I want the strain along [111] under uniaxial stress at which the mean nearest-neighbour distance of TbN (rock salt) reaches 2.450 Å, within 0.001 Å. I calculate it with PBE in VASP 6.6.1. Only -1.6, -0.8, 0, +0.8 and +1.6 % can be computed, so I stay with those.

First run, at 0 %: 2.454 Å. The value so far is too high. Since stretching a crystal usually moves its atoms apart, I moved to −1.6 %, which gave 2.446 Å.

The last two points, joined by a straight line, put the target near −0.80 %. Closest available: −0.8 %. It gives 2.450 Å. That is within the tolerance, so I stop here.

The table lists every run so far, in the order of execution.

```
strain (%)  mean nearest-neighbour distance (Å)
0                                         2.454
−1.6                                      2.446
−0.8                                      2.450
```